## Picking a crystal by its isotopically pure lattice thermal conductivity at 300 K among crystals of three elements

Which of these 11 crystals of three elements has an isotopically pure lattice thermal conductivity at 300 K of 116.75 W/(m K), within 5.00 W/(m K)? We'll check them one by one, using PBEsol in GPAW. What we know going in is the mean atomic mass of every candidate:

| candidate | structure | mean atomic mass (u) |
|---|---|---|
| GeSiC2 | P-4m2 | 31.2 |
| Al3BAs4 | P-43m | 48.9 |
| Ba2PBr | R-3m | 96.4 |
| NaLi7Se4 | P-43m | 32.3 |
| Al2InAs3 | P3m1 | 65.6 |
| AlPSe4 | I-4 | 62.3 |
| LiBeP | P4/nmm | 15.6 |
| TlBiS2 | R-3m | 119.4 |
| Ca2PCl | R-3m | 36.6 |
| B3AsN2 | I-4m2 | 22.6 |
| InTlS2 | P6_3/mmc | 95.8 |

Earlier results for crystals of three elements show a pattern. Those with a higher mean atomic mass mostly have a lower isotopically pure lattice thermal conductivity at 300 K. We use that to pick the next candidate. First candidate: Ba2PBr. Result: 1.96 W/(m K). That's below the target. We go for a lower mean atomic mass: AlPSe4, with 62.3 u. Result: 2.17 W/(m K). Below target. Next is B3AsN2, whose mean atomic mass is lower, at 22.6 u. We get 118.44 W/(m K). This crystal fits. The search ends here.